## Number of layers as a control on the minimum direct gap of BN (Fmm2)

The task is to find the number of layers at which the minimum direct gap of BN (Fmm2) reaches 4.03 eV, within 0.03 eV, using LDA calculations in FLEUR. Before these calculations, all structures were relaxed with rev-vdW-DF2. Only the settings 1, 2, 3 and 5 layers were available for the runs.

Starting at 1 layer, the calculation gives 4.54 eV. A value above the target came from the very first run, which used an extreme setting. Only the settings on the opposite side are left, and 3 layers is tried next, giving 4.03 eV. That result lies close enough to 4.03 eV, so no further run is needed.